The question is which of 14 crystals that contain niobium has a mean nearest-neighbour distance of 2.165 Å, within 0.020 Å. I calculated the mean nearest-neighbour distance for one candidate at a time, with PBE in GPAW.

This table lists the known mean atomic mass of every candidate.

| candidate | structure | mean atomic mass (u) |
|---|---|---|
| Nb5Si3 | P6_3/mcm | 69 |
| Ba3Nb2O8 | R-3m | 56 |
| Hf2Ta2NbC5 | Imm2 | 87 |
| Ta2NbMoC4 | Cm | 75 |
| Ta2NbSi6 | C222 | 69 |
| NbRuN2 | P4/mmm | 55 |
| NbRuC | P-62m | 69 |
| Ta3NbP4 | Pmmm | 95 |
| NbP | WC type | 62 |
| BaSrHfNbO6 | F-43m | 59 |
| TaNbW2 | P4/mmm | 160 |
| TiNbMo2O10 | P4mm | 35 |
| ZrHfNbN3 | Imm2 | 67 |
| Nb2InC | P6_3/mmc | 78 |

Earlier results for crystals that contain niobium show that those with a higher mean atomic mass mostly have a larger mean nearest-neighbour distance. I used that to choose among the candidates. Nb5Si3 came first. Its mean nearest-neighbour distance is 2.613 Å. The value is too high. Next came TiNbMo2O10, with a lower mean atomic mass of 35 u. That gives 1.759 Å. The last two results, on a straight line, reach the target at a mean atomic mass near 51 u. Among the candidates left, NbRuN2 is nearest with 55 u. It comes out at 2.155 Å. That matches the target of 2.165 Å. The search ends with this crystal, after three runs.